Question: which of 12 crystals of four elements reaches a density of 8.6 g/cm³, within 0.2 g/cm³? I compute candidates one by one using r2SCAN in the unnamed code. The mean atomic mass is already known for each candidate, as listed below.

| candidate | structure | mean atomic mass (u) |
|---|---|---|
| Cd2Sn2AsP3 | C2 | 78.76 |
| Zr3Ta3Al2C4 | P3m1 | 76.54 |
| WMoSiN | Pmm2 | 80.47 |
| Al6NiRh3Ir2 | Pmmm | 76.15 |
| ZrNbCN | Pmm2 | 52.54 |
| NaLaZr2O6 | Cmmm | 44.03 |
| TiTa4Al18W | Cmmm | 60.05 |
| NaLiNb2O6 | C2/c | 31.17 |
| LaHfNO2 | Imma | 72.68 |
| BaSrHf2O6 | Fm-3m | 67.79 |
| Si4Ge3Pb4C5 | Pm | 76.19 |
| AlGaTeS2 | Cc | 57.69 |

For crystals of four elements, earlier results show mean atomic mass and density mostly rising together: a higher mean atomic mass usually means a higher density. I pick candidates accordingly.

First, ZrNbCN: 7.2 g/cm³.

Below the target, so the next candidate should have a higher mean atomic mass. TiTa4Al18W, at 60.05 u, gives 6.4 g/cm³.

TiTa4Al18W moved the result further from the target, so the mean atomic mass alone is not a reliable guide. Since the value falls short, I move to a higher mean atomic mass and choose Al6NiRh3Ir2 (76.15 u). The result is 9.7 g/cm³.

From a straight line through the two latest results, the target lies near a mean atomic mass of 70.78 u. LaHfNO2, with 72.68 u, is closest and gives 8.7 g/cm³.

This is the crystal I was looking for, so the search ends here.